At which biaxial strain in its plane does the film height of NbIBrO (single layer) reach 4.56 Å, within 0.01 Å? Calculations with PBE in GPAW 26.7.0 answer this. Each candidate setting must come from this list: -1.5, 0, +1.5 and +3 %.

A first calculation at +3 % yields 4.52 Å. No setting lies past the first one, and that first run gives a value that is too low. The search therefore turns to the remaining side and tries 0 %, which produces 4.60 Å.

Drawing a straight line through the two latest points puts the target near +1.5 %. At +1.5 %, the nearest setting we can use, the value is 4.56 Å. With 4.56 Å at +1.5 %, the search reaches its goal of 4.56 Å after three runs.